Crystals of space group R3m: picking a crystal with the desired minimum optical phonon frequency

Among 10 crystals of space group R3m, I looked for one with a minimum optical phonon frequency of 52.5 cm⁻¹ to within 1.0 cm⁻¹, running LDA in SIESTA 5.4.2 on one candidate after the other. The bulk modulus of each candidate is already known from earlier calculations:

```
candidate,bulk modulus (GPa)
Al2SbAs,64
MgPbTeSe,56
BiSbSe3,51
InSe,37
Ga2TeSe,33
Zn2AsBr,44
InCdBiTe,45
Nb3ReS8,66
GaInSb2,50
GeSb2Te2S2,48
```

For crystals of space group R3m, earlier results link a higher bulk modulus to a higher minimum optical phonon frequency in most cases. This is used to pick the next candidate. First up is MgPbTeSe. Its minimum optical phonon frequency comes out at 69.6 cm⁻¹. That is too high, so the next pick has a lower bulk modulus: GaInSb2, with 50 GPa. It gives 36.1 cm⁻¹. Drawing a straight line through the last two results gives a bulk modulus of roughly 53 GPa. The closest remaining match is BiSbSe3 at 51 GPa, with a result of 52.7 cm⁻¹. The value is acceptably close to 52.5 cm⁻¹, which makes this crystal the answer.